The question for GeSn (wurtzite) is which pressure gives a lattice parameter c of 7.0635 Å within 0.0020 Å. Runs with GFN1-xTB in tblite 0.8.0 settle it. The available runs cover 0, 0.5, 1 and 1.5 GPa and no other settings.

The search begins at 0 GPa, which gives 7.0795 Å. Setting 0.5 GPa is tried next and gives 7.0633 Å. The choice follows from the last result being too high, since pressure usually shortens the lattice parameters. With this, the target is met and the search is complete.